We seek the biaxial strain in the (001) plane at which Al2GaBAs4 (P-42m) has a volume per atom of 20.22 Å³, within 0.06 Å³. The calculations use PBEsol in VASP 6.6.1. The available settings are -1.2, 0, +1.2 and +2.4 %. No others can be used.

The first run is at 0 %. It gives 20.32 Å³.

The value so far is too high. We know that stretching a crystal usually gives it more volume. The next setting is therefore -1.2 %. It gives 20.03 Å³.

The settings -1.2 % and 0 % are neighbours. The target 20.22 Å³ lies between their results. Neither result is within the tolerance. The closest is 0 %, with 20.32 Å³. A straight line between the two results reaches the target at about -0.4 %.